# Biaxial strain in its plane needed for a given minimum direct gap in BN (single layer)

For BN (single layer), the biaxial strain in its plane is sought at which the minimum direct gap comes to 4.474 eV (within 0.020 eV). The runs use PBEsol in ABINIT 10.8.3. Only the settings 0, +0.75, +1.5 and +3 % are available for runs.

The search starts at 0 %, which gives 4.652 eV.

The value from the first run, taken at an end of the range, is too high. This leaves the settings on one side only, and +0.75 % comes next, giving 4.595 eV.

The last two runs give a linear estimate of about +2.34 %. At +3 %, the nearest available setting, the result is 4.425 eV.

With the target between the results at +0.75 % and +3 %, the next setting is +1.5 %, giving 4.538 eV.

The target 4.474 eV lies between the results of the neighbouring settings +1.5 % and +3 %, yet both miss the tolerance. Closest: +3 %, giving 4.425 eV. Linear interpolation puts the target at about +2.35 %.